# Target mean nearest-neighbour distance for Ta5MoN6 (P-6m2): a search over biaxial strain in the (0001) plane

At which biaxial strain in the (0001) plane does the mean nearest-neighbour distance of Ta5MoN6 (P-6m2) come to 2.2418 Å, within 0.0020 Å? Calculations with r2SCAN, run in VASP, are used to settle this. The available settings are -1.2, 0, +1.2 and +2.4 %, and runs at any other setting are not possible.

Starting at 0 %, the workflow obtains 2.2184 Å. The value obtained so far is too low. Because stretching a crystal usually moves its atoms apart, the search moves to +2.4 %, which gives 2.2419 Å. The value is close enough to the target, and the workflow ends the search at this point.